Search across 12 crystals of three elements. Target maximum zone-centre phonon frequency without LO shift: 674 cm⁻¹ ± 20 cm⁻¹. Each candidate is run with PET-OMat-S in UPET.

Volume per atom of the candidates, from earlier calculations:

<table>
<tr><th>candidate</th><th>structure</th><th>volume per atom (Å³)</th></tr>
<tr><td>AlFe3Ge</td><td>Pm-3m</td><td>16.4</td></tr>
<tr><td>Zr3Ta2Al</td><td>R32</td><td>20.2</td></tr>
<tr><td>CaLiPb</td><td>P-6m2</td><td>26.3</td></tr>
<tr><td>LiZr2S4</td><td>C2/m</td><td>20.6</td></tr>
<tr><td>NiPdGe2</td><td>P2_1/m</td><td>15.2</td></tr>
<tr><td>Hf2SiN3</td><td>C2/m</td><td>10.6</td></tr>
<tr><td>Ti3Nb2Cu5</td><td>P3m1</td><td>15.0</td></tr>
<tr><td>VWN2</td><td>P4/mmm</td><td>9.7</td></tr>
<tr><td>SrVP2</td><td>Cmce</td><td>23.5</td></tr>
<tr><td>ZrHfN2</td><td>P3m1</td><td>11.9</td></tr>
<tr><td>In2BN3</td><td>P6_3mc</td><td>12.7</td></tr>
<tr><td>TaNb2C3</td><td>Amm2</td><td>11.7</td></tr>
</table>

Among crystals of three elements, earlier results link a larger volume per atom to a lower maximum zone-centre phonon frequency without LO shift in most cases. The search uses this to pick the next candidate.

Starting with CaLiPb, the maximum zone-centre phonon frequency without LO shift comes out as 321 cm⁻¹. Result too low. Next candidate Zr3Ta2Al, volume per atom 20.2 Å³, smaller than before. Result 283 cm⁻¹. Zr3Ta2Al moves away from the target despite its volume per atom. The rule of thumb is only rough. Result too low. Next candidate ZrHfN2, volume per atom 11.9 Å³, smaller than before. Result 514 cm⁻¹. The result is below target, so Hf2SiN3, with a smaller volume per atom of 10.6 Å³, is next. It gives 665 cm⁻¹. This crystal is the one the search was looking for.